Using PBEsol in GPAW, we look for the thickness of a film with (100) faces that brings the work function of Mo2AsP (Pmn2_1) to 4.620 eV, within 0.010 eV. We can run calculations at 4.9, 6.5, 8.2 and 9.8 Å and at no other settings.

The search begins with a run at 6.5 Å, giving 4.448 eV. This is below the target. With only one point, the direction is not yet clear, so we try 4.9 Å next, which gives 4.618 eV. This meets the target of 4.620 eV within the tolerance, so no further runs are needed.